# Finding a crystal with a set ionisation energy among films that contain aluminium

The task was to find, among 11 films that contain aluminium, one whose ionisation energy was 5.8 eV within 0.1 eV. Candidates were calculated one at a time with HSE06@PBE in GPAW. The geometries used here came from an earlier relaxation with PBE.

From earlier calculations, the candidates had the following values of band gap:

| candidate | crystal structure | film | band gap (eV) |
|---|---|---|---|
| AlGaInAs3(010) | Cm | 6.2 Å | 1.070 |
| Al5GaN6(10-10) | P31m | 4.7 Å | 3.109 |
| Al2InP2N(010) | – | 12 Å, N at the surface | 1.071 |
| AlB2N3(010) | Cm | 4.0 Å | 2.349 |
| AlGaO3(100) | C2/m | 5.2 Å | 3.963 |
| InAlN2(100) | Pna2_1 | 5.8 Å | 2.262 |
| Al4GeO8(001) | C2/m | 15.2 Å | 3.641 |
| GaAlSb2(010) | Cm | 8.8 Å | 1.258 |
| AlGa2P3(11-20) | P3m1 | 5.8 Å | 1.211 |
| Ga3AlN4(11-20) | P3m1 | 4.8 Å | 2.524 |
| AlP(110) | zinc blende | 9.7 Å | 1.739 |

Among films that contain aluminium, earlier results had shown that the ionisation energy was mostly higher where the band gap was larger. We used this to pick candidates. The first candidate was Ga3AlN4(11-20), with an ionisation energy of 6.4 eV. Since the result was too high, we chose AlP(110), with a smaller band gap of 1.739 eV. It gave 6.2 eV. Too high: the next choice was GaAlSb2(010), whose band gap was smaller at 1.258 eV. The result was 5.0 eV. The search closed after three runs without a result. Judged by the values obtained and the rule guiding the search, the band gap sought lay between 1.258 eV and 1.739 eV. None of the candidates not yet computed fell within those limits. The closest value was 6.2 eV, for AlP(110).